At which strain along [001] under uniaxial stress does SiO2 (C222_1) have a band gap of 7.44 eV, within 0.01 eV? We answer this question with HSE06@PBE calculations in GPAW 26.7.0. The crystal structures come from an earlier relaxation with r2SCAN. Only the settings 0, +1, +2 and +3 % are open to us for calculations.

The search starts at +3 %, where the result is 7.39 eV.

I start at one end of the range, and the result falls short. This leaves settings on one side only. With +1 %, the value becomes 7.48 eV.

Drawing a straight line through the last two results, we place the target at about +1.9 %. At +2 %, the nearest setting we can use, the result is 7.44 eV.

This meets the target of 7.44 eV within the tolerance, and the search finishes after three runs.